**Screening of crystals of space group C2 for a target minimum direct gap**

Target: a minimum direct gap of 3.13 eV, within 0.10 eV, among 14 crystals of space group C2. Each candidate is calculated separately with PBE in CP2K.

Earlier calculations give the following values of the formation energy for the candidates.

```
candidate   formation energy (eV/atom)
Al2B3As5                       −0.0527
Lu2TaNbO8                      −3.2010
WSi3O8                         −2.3864
Cu6TeSCl2                      −0.1083
Li4YVO6                        −2.4395
Zn2Sn2AsP3                     −0.1981
SiSn2CO8                       −1.4613
Cd6TeSe3S2                     −0.6516
Li4YNbO6                       −2.5819
HfSiSn2O8                      −2.0408
AlGaN2O8                       −0.7326
LaLuTa2O8                      −3.2524
MgSi2SnO7                      −2.3600
Li4YTaO6                       −2.6854
```

Trend for crystals of space group C2 from earlier results: higher formation energy, mostly smaller minimum direct gap. The search follows this trend. The search begins with Al2B3As5, for which the calculated minimum direct gap is 1.65 eV. This is too low, so a crystal with a lower formation energy is next: SiSn2CO8, with a formation energy of −1.4613 eV/atom. It gives 2.45 eV. Linear estimate from the last two points: target at a formation energy of about −2.6586 eV/atom. Closest remaining candidate: Li4YTaO6, at −2.6854 eV/atom. Result: 4.08 eV. The straight line through the two latest results reaches the target near a formation energy of −1.9720 eV/atom. The nearest candidate left is HfSiSn2O8, at −2.0408 eV/atom, which gives 3.11 eV. With a deviation from 3.13 eV inside the tolerance, this crystal is the one sought.